Task: find the pressure at which the lattice parameter b of NbMo (Cmmm) reaches 4.525 Å, within 0.005 Å. Each run calculates the lattice parameter b with MACE-MPA-0 in MACE. Runs are possible only at 0, 4, 8 and 16 GPa.

A first run at 4 GPa yields 4.592 Å. So far the value is too high. Given that pressure usually shortens the lattice parameters, 8 GPa is run next and produces 4.567 Å. A straight line through the last two runs reaches the target at about 14.7 GPa. The nearest available setting, 16 GPa, gives 4.525 Å. With this result inside the tolerance, the search for 4.525 Å is complete.